Finding the thickness of a film with (11-20) faces that gives Nb2CN (P3m1) a chosen density of states near the Fermi level

This part searches for a value of the thickness of a film with (11-20) faces that brings the density of states near the Fermi level of Nb2CN (P3m1) to 0.562 states/eV per atom. Results within 0.006 states/eV per atom count as a match. The method is PBEsol, and the program is VASP 6.6.1. The set of possible settings is 4.9, 6.5, 8.1 and 9.8 Å, and no others can be run.

The search begins at 4.9 Å. Here the result is 0.361 states/eV per atom. The first result, taken at the outermost setting, was under the target. The search can only move one way from there, so 8.1 Å followed, giving 0.549 states/eV per atom. The result is closer to the target, but not close enough. I continued in the same direction to 9.8 Å. There the result is 0.563 states/eV per atom. This value is close enough to 0.562 states/eV per atom. No further runs are needed.